# A search among crystals that contain platinum for a given minimum direct gap

The search covers 10 crystals that contain platinum, with a target minimum direct gap of 4.4 eV and a tolerance of 0.1 eV. The minimum direct gap of one candidate at a time is calculated with PBE0 in VASP. The crystal structures had been relaxed beforehand with r2SCAN. Known values of mean atomic mass for all candidates are given below.

| candidate | mean atomic mass (u) |
|---|---|
| BaPtS3 (P6_3/mmc) | 85.72 |
| NbInPt (half-Heusler) | 134.27 |
| Cs2PtH3F3 (Fmm2) | 57.88 |
| Cs2PtBr3F3 (Fmm2) | 84.18 |
| Cs2PtI3F3 (Fmm2) | 99.84 |
| ZrPtSn2Se8 (C2/m) | 96.29 |
| Hf2Pt2SeS7 (Cm) | 87.54 |
| NbTlPt (half-Heusler) | 164.12 |
| Cs2PtCl3F3 (Fmm2) | 69.36 |
| La4PtO8 (Cmmm) | 67.59 |

Among crystals that contain platinum, those with a higher mean atomic mass have mostly had a smaller minimum direct gap in earlier results, and the search uses this as a guide.

1. For Hf2Pt2SeS7, the first candidate, the minimum direct gap comes out as 2.5 eV.
2. With the result too low, the search turns to a lower mean atomic mass. Cs2PtH3F3, with 57.88 u, gives 5.0 eV.
3. Drawing a straight line through the two latest results gives a mean atomic mass of roughly 65.00 u. Among the candidates left, La4PtO8 (67.59 u) is closest and gives 4.4 eV.

This crystal therefore meets the criterion, and the search stops after three runs.